What biaxial strain in the (11-20) plane gives AlInAsP (R3m) a minimum direct gap of 1.041 eV, within 0.020 eV? LDA calculations in CP2K 2026.2 provide the answer. Calculations are available only at -0.8, 0, +0.8 and +1.6 %.

At 0 %, the first run gives 1.183 eV. This is too high, and one run does not show which way to go, so a second run follows at -0.8 %. It gives 1.214 eV. The last step went the wrong way, so the next run is at +1.6 %, on the other side. It gives 0.913 eV. A linear estimate from the last two runs puts the target near +0.58 %. The closest available setting is +0.8 %, which gives 1.051 eV. The search therefore ends, since the result is within the tolerance.